The task is to find the biaxial strain in the (0001) plane at which MoS2 (P6_3/mmc) has a band gap of 0.81 eV, within 0.01 eV. I use vdW-DF-cx in SIESTA for the calculations. You can choose among 0, +1.2, +2.4 and +3.6 %, since these are the settings at which runs can be done.

The first calculation is at +1.2 %. It gives 0.78 eV.

Too low, but from one point I do not know which way to move. A second run at +2.4 % gives 0.61 eV.

The result moved the wrong way, so I turn around and run at 0 %. I get 0.81 eV.

Close enough: the search finishes here, after three runs in total.